We asked at which pressure the density of SiHCl2 (P2_1/c) reaches 2.383 g/cm³, to within 0.030 g/cm³, and answered this with rVV10 calculations in the unnamed plane-wave code. Only the settings 0, 2, 4 and 6 GPa are accessible in these calculations.

The search begins at 4 GPa, with a result of 2.273 g/cm³. At this point the value is too low. It is known that pressure raises the density. Following this, we chose 6 GPa, which gives 2.395 g/cm³. With this, the target of 2.383 g/cm³ is met within the tolerance, and the search is finished after two runs.